Finding the biaxial strain in the (001) plane that gives Nb (bcc) the wanted volume per atom

The aim of this search is the biaxial strain in the (001) plane that brings the volume per atom of Nb (bcc) to 19.1 Å³ within 0.1 Å³. All runs use GFN1-xTB in tblite 0.8.0. For this question I am limited to the settings -3, -1.5, 0 and +1.5 %, and I cannot place runs between them.

I started at −3 %, which gives 18.6 Å³.

The value so far was too low. Since stretching a crystal usually gives it more volume, I moved to 0 %, on the side this points to, and obtained 19.1 Å³.

This result lies within the tolerance, and I ended the search at this point.